## Selecting one of the crystals of space group P-3m1 by its width of the top valence band

Among 8 crystals of space group P-3m1, we seek one whose width of the top valence band is 1.7 eV, to within 0.1 eV. Each candidate is calculated in turn with r2SCAN, using the unnamed code.

The table below lists the volume per atom of the candidates, as obtained in earlier calculations.

| candidate | volume per atom (Å³) |
|---|---|
| BaMg2FeH8 | 10.3 |
| La2O3 | 16.4 |
| Ba3As2 | 38.2 |
| ScAgSe2 | 21.8 |
| RbScS2O8 | 15.9 |
| Ga2S3 | 20.0 |
| K2TiF6 | 14.4 |
| Mg3Sb2 | 26.2 |

For crystals of space group P-3m1, earlier results indicate that the width of the top valence band is mostly larger where the volume per atom is larger. The choice of candidate is guided accordingly.

1. The first candidate is RbScS2O8. Its width of the top valence band comes out as 0.3 eV.
2. The result falls short of the target. We therefore turn to Mg3Sb2, whose volume per atom is larger at 26.2 Å³, and obtain 2.6 eV.
3. Joining the last two results by a straight line, we expect the target at a volume per atom of roughly 22.2 Å³. Among the candidates left, ScAgSe2 (21.8 Å³) is nearest, and its result is 1.8 eV.

This crystal is therefore the one sought, and the search ends here.